At what pressure does the linear thermal expansion coefficient at 300 K of InP (zinc blende) reach 1.5 ×10⁻⁶/K, to within 0.2 ×10⁻⁶/K? We answer this with calculations using PET-OMAD-S in UPET 0.3.1. We are restricted to the settings 0, 2, 4 and 6 GPa, since runs are possible at these and at no others.

A first calculation at 0 GPa yields 3.8 ×10⁻⁶/K.

The opening run, at an extreme setting, gave too high a value. That leaves settings on a single side. Next is 4 GPa, with a result of 1.4 ×10⁻⁶/K.

This is within the tolerance, so the search stops here.

If we interpolate between the calculated points, exactly 1.5 ×10⁻⁶/K corresponds to about 3.83 GPa.